Calculations with PBE in VASP were used to find the biaxial strain in the (001) plane that brings the volume per atom of KLaTi2O6 (Amm2) to 12.181 Å³ within 0.020 Å³. Within this data set, the setting takes the values -1.5, -0.75, 0, +0.75 and +1.5 % only.

The initial calculation at 0 % yields 12.305 Å³. The result is too high. The side of the next step is fixed by the fact that stretching a crystal usually gives it more volume, and the run at -1.5 % gave 12.099 Å³. Drawing a straight line through the last two points places the target at about -0.90 %. The run at -0.75 %, the nearest available setting, gives 12.190 Å³. This is within the tolerance, and the search ends after three runs.